Minimum direct gap of crystals that contain gallium: search for a set value

Task: among 10 crystals that contain gallium, find one with a minimum direct gap of 1.8 eV (tolerance 0.1 eV). Method: PBE, in CP2K, one candidate per run. The crystal structures were relaxed beforehand with PBEsol.

Candidates and their known mean atomic mass:

| candidate | structure | mean atomic mass (u) |
|---|---|---|
| CrGaO3 | R32 | 34 |
| Sc2Al3Ga3N8 | Pm | 31 |
| Sc2AlGaO6 | P-6m2 | 28 |
| GaCuO2 | P6_3/mmc | 41 |
| YGaO3 | R32 | 41 |
| Al2Ga2GeO8 | Cm | 30 |
| Sc3GaN4 | R-3m | 33 |
| GaInO3 | P6_3/mmc | 47 |
| ScGaCu2O4 | C2/m | 38 |
| GaInN2 | R3m | 53 |

The choice is guided by earlier results for crystals that contain gallium, in which those with a higher mean atomic mass mostly have a smaller minimum direct gap. The first candidate is YGaO3. Its minimum direct gap: 3.4 eV. Too high, so a crystal with a higher mean atomic mass is next: GaInN2, with mean atomic mass 53 u. It gives 0.2 eV. The linear estimate for the mean atomic mass is about 47 u, and of the remaining candidates GaInO3 comes nearest, with 47 u. It gives 1.8 eV. The target is 1.8 eV, and this crystal meets it. Total: three runs.